# Finding the share of Sn replaced by Si that gives ZnSnP2 (I-42d) a chosen density

Runs with r2SCAN in VASP 6.6.1 are used to find the share of Sn replaced by Si that brings the density of ZnSnP2 (I-42d) to 4.38 g/cm³, within 0.05 g/cm³. The choice is limited to 0, 25, 50, 75 and 100 %, since runs are possible only there.

The first result, at 50 %, is 4.03 g/cm³. The result lies below the target, and one run cannot tell which way to move. Trying 0 % gives 4.53 g/cm³. The last two runs, joined by a straight line, point to about 15 %. At 25 %, the nearest available setting, the value is 4.29 g/cm³. The target of 4.38 g/cm³ falls between the results for the adjacent settings 0 % and 25 %, and neither is within the tolerance. Interpolation gives about 16 %. Of the settings available, 25 % is closest, with 4.29 g/cm³.